We looked for a crystal with an energy above the bulk of 0.332 J/m², give or take 0.004 J/m², among 9 sheets that contain titanium. Candidates were calculated one by one with MACE-MPA-0+D3(BJ) in MACE.

Earlier calculations give the layer spacing of each candidate, listed below.

```
candidate       form  layer spacing (Å)
Ti2BrN2Cl   3 layers               8.08
ZrTiI2N2    2 layers               9.45
TiZnAs2S8   2 layers               5.95
TiS5        2 layers               6.54
Hf4TiSnS12  2 layers               5.61
ZrTiP2Cl2   2 layers               6.11
TiSn2S6     2 layers               5.47
Hf2TiS6     2 layers               5.67
Ti2Sn3S10   2 layers               5.52
```

Since earlier results for sheets that contain titanium show a larger layer spacing mostly going with a lower energy above the bulk, the search follows that pattern when choosing candidates.

The first candidate is Hf4TiSnS12, with an energy above the bulk of 0.395 J/m². The result is above the target, so the next candidate should have a larger layer spacing. Ti2BrN2Cl, with 8.08 Å, comes out at 0.331 J/m². That fits, so the search stops with this crystal.